Our goal here is a lattice parameter b of 10.4061 Å for TaNbP2 (C2), within 0.0500 Å. We vary the share of P replaced by N and calculate each setting with PBE in VASP. Here the calculations cover 0, 33.3, 66.7, 83.3 and 100 % and no other settings.

Running first at 83.3 %, we get 10.5703 Å. That is too high, and one run doesn't tell us which way to go, so we try 66.7 % next, which gives 10.8452 Å. We take a linear estimate through the last two runs: about 93 %. The nearest available setting, 100 %, gives 10.3108 Å. Between 83.3 % and 100 % there is no other setting, and the target of 10.4061 Å lies between their results. Neither is within the tolerance, so we report the closer one, 100 %, with 10.3108 Å. Linear interpolation puts the target at about 94 %.